The aim is to find, among 14 crystals of space group I-4m2, one whose formation energy comes to −0.539 eV/atom, within 0.030 eV/atom. I ran LDA in CP2K for one candidate at a time. Earlier calculations give the mean nearest-neighbour distance for all candidates. I list them below.

| candidate | mean nearest-neighbour distance (Å) |
|---|---|
| Al2InAsP2 | 2.4037 |
| Hg3Pb2S5 | 2.6035 |
| AlIn2AsP2 | 2.4666 |
| Al2BAs2P | 2.2394 |
| Si9Ge | 2.3382 |
| InGe | 2.7971 |
| Al3Ga2P5 | 2.3459 |
| AlSb2P3 | 2.4893 |
| AlGa4P5 | 2.3413 |
| YInMoSiS8 | 2.2388 |
| In7SbAs6 | 2.6361 |
| SiGe4 | 2.3974 |
| Hg5Se2S3 | 2.5602 |
| InSi | 2.7441 |

The choice of candidates follows earlier results for crystals of space group I-4m2: there, those whose mean nearest-neighbour distance is larger mostly have a formation energy that is higher as well.

For the first candidate, In7SbAs6, I obtained −0.185 eV/atom. To bring the value down, I turned to a crystal with a smaller mean nearest-neighbour distance. That was AlIn2AsP2, at 2.4666 Å, which gave −0.331 eV/atom. The value lies above the target, so I went on to Al3Ga2P5, whose mean nearest-neighbour distance is smaller (2.3459 Å). It gave −0.552 eV/atom. Since this result is within the tolerance, I stopped here. This is the crystal the search was for.